Among 9 crystals of three elements, we seek one with a volume per atom of 21.50 Å³ ± 0.20 Å³, computing candidates in turn with revPBE+D3(BJ) using GPAW. Already known for all candidates is the mean atomic mass, shown below.

```
candidate        mean atomic mass (u)
SrAuSi3 (I4mm)                     74
BiSBr (Pnma)                      107
MgHgS2 (P-4m2)                     72
Cs2ClF (R-3m)                      80
Al4Se3S (P3m1)                     47
In4SeS3 (P3m1)                     79
Ga2AsP (Pmn2_1)                    61
MgCdSe2 (I-42d)                    74
Ga2SeS (P-6m2)                     63
```

Earlier results show that crystals of three elements with a higher mean atomic mass mostly have a larger volume per atom. The selection follows this trend. For MgCdSe2, the first candidate, the volume per atom is 26.63 Å³. The value is too high. Ga2AsP, with a lower mean atomic mass (61 u), gives 21.56 Å³. Ga2AsP satisfies the target of 21.50 Å³, giving 21.56 Å³.